### Identifying a crystal of suitable Debye temperature among crystals that contain tin

The search covers 12 crystals that contain tin and seeks a Debye temperature of 151 K, within 10 K. The Debye temperature of each candidate is calculated separately with SevenNet-0 in SevenNet 0.13.0. Earlier calculations give the mean nearest-neighbour distance of each candidate, listed in the following table.

| candidate | structure | mean nearest-neighbour distance (Å) |
|---|---|---|
| Sn2PbTe2Se | P3m1 | 3.131 |
| Si3GeSn6 | Cm | 2.588 |
| SnPb2Se3 | P-3m1 | 3.075 |
| SnSiO4 | P-3m1 | 1.740 |
| Ca6GeSnO2 | P4/mmm | 2.589 |
| RbKSn2O3 | R-3m | 2.363 |
| SnPb3S4 | Pm-3m | 2.982 |
| Ti6AlSn | P-3m1 | 2.843 |
| Mg2SiSnN4 | P2_1 | 1.919 |
| MgHfZnSnO6 | R3 | 2.039 |
| ZrHfSnS6 | P3m1 | 2.673 |
| Cu3Ag3Au2Sn4 | P2/m | 2.761 |

For crystals that contain tin, earlier results indicate that the mean nearest-neighbour distance and the Debye temperature mostly move in opposite directions: a larger mean nearest-neighbour distance tends to accompany a smaller value of Debye temperature. The choice of candidates follows this.

The calculation for Mg2SiSnN4, taken first, yields 592 K.

The result lies above the target. The search therefore moves to Sn2PbTe2Se, whose mean nearest-neighbour distance is larger at 3.131 Å, and obtains 144 K.

This crystal fulfils the condition, which concludes the search.